The aim is a minimum direct gap of 1.35 eV for Sr2Sb2S3O2 (C2/m), within 0.01 eV. The biaxial strain in the (001) plane required is searched for with r2SCAN+rVV10 in the unnamed code. No settings other than -2.4, -1.2, 0, +1.2 and +2.4 % were considered in the runs.

The search is started at 0 %, which gives 1.41 eV. This is too high, and the direction of the required change is not known from one run, so a second run is made at -1.2 %. It gives 1.48 eV. A linear estimate from the last two runs places the target at about +1.0 %, so the nearest available setting, +1.2 %, is used. It gives 1.35 eV. The target of 1.35 eV is met within the tolerance, and the search is stopped.

The table below gives every run in the order performed.

```
strain (%)  minimum direct gap (eV)
0                              1.41
-1.2                           1.48
1.2                            1.35
```